Which of 9 films with (11-20) faces has an electron affinity of 3.83 eV, to within 0.06 eV? The electron affinity is calculated for one candidate after another with PBEsol in Quantum ESPRESSO. From earlier calculations, band gap is already known for each candidate:

```
candidate	crystal structure	film	band gap (eV)
AlGaB2N4(11-20)	P3m1	4.3 Å	1.568
Ba2CaF6(11-20)	P-3m1	4.2 Å	5.857
Zn4HgS5(11-20)	R3m	3.8 Å	2.251
GaInSbP(11-20)	R3m	6.4 Å	0.245
HgCdTe2(11-20)	P3m1	6.9 Å	1.405
InBSbN(11-20)	P3m1	3.6 Å	0.696
Al3Ga2AsP4(11-20)	R3m	5.8 Å	0.353
TlBiS2(11-20)	R-3m	8.2 Å	1.365
Ga3SbP2(11-20)	P3m1	6.0 Å	0.216
```

Guiding the choice is a rule from earlier results for films with (11-20) faces: as band gap rises, electron affinity mostly falls. The first candidate is AlGaB2N4(11-20), with an electron affinity of 3.45 eV. Too low. Next is TlBiS2(11-20), whose band gap of 1.365 eV is smaller, with a result of 3.35 eV. Against the rule of thumb, TlBiS2(11-20) lands further from the target, which shows that band gap alone does not decide. The search continues. Since the result is too low, InBSbN(11-20) is chosen next for its smaller band gap of 0.696 eV, and it gives 3.86 eV. Being within the tolerance, this crystal concludes the search.